### Reaching a wanted density in LiBSe2 (P3m1) by adjusting the biaxial strain in the (0001) plane

We now ask at which biaxial strain in the (0001) plane the density of LiBSe2 (P3m1) reaches 4.06 g/cm³, to within 0.01 g/cm³, and we answer this with calculations using LDA in GPAW. The only settings at which we can run the calculation are -1.5, 0, +1.5 and +3 %.

The search opens with a run at 0 %, which gives 4.25 g/cm³. To correct a value that is too high, we use the fact that stretching a crystal usually lowers its density. It points to +3 % as the next setting, for which we find 4.06 g/cm³. That falls within the tolerance, so no further runs are needed, and the search is complete after two runs.